## Crystals of space group I-42d: selection by band gap

Among 11 crystals of space group I-42d, one with a band gap of 9.168 eV (tolerance 0.200 eV) is sought. Candidates are calculated one by one using mBJ in VASP. All structures were first relaxed with PBEsol and then used as input. The table below gives the mean atomic mass of every candidate, known in advance.

```
candidate,mean atomic mass (u)
Lu2MgS4,72
AlCuS2,39
SiSe2,62
ZnGeAs2,72
BeSnO2,40
CuInS2,61
GaAgSe2,84
SiO2,20
SnO2,50
ZnBeO2,27
GeO2,35
```

The choice of candidates follows a trend seen earlier for crystals of space group I-42d. Where the mean atomic mass is higher, the band gap is mostly smaller. ZnBeO2 is calculated first and gives 4.613 eV. Since the result is below target, SiO2 is chosen for its lower mean atomic mass of 20 u. It gives 9.053 eV. The search ends here with this crystal. Total: two runs.